Find the strain along [1-100] under uniaxial stress for which the volume per atom of Bi2Te2Se (R-3m) is 34.16 Å³, to within 0.02 Å³. The volume per atom comes from rVV10 calculations in the unnamed plane-wave code. The available settings are -1.5, -0.75, 0, +0.75 and +1.5 %. There are no runs at any other setting.

At +0.75 %, the result is 34.08 Å³. The value so far is too low. Since stretching a crystal usually gives it more volume, the next setting to try is +1.5 %, on the side that this points to. It gives 34.16 Å³. This lies within the tolerance of the target, and the search is done.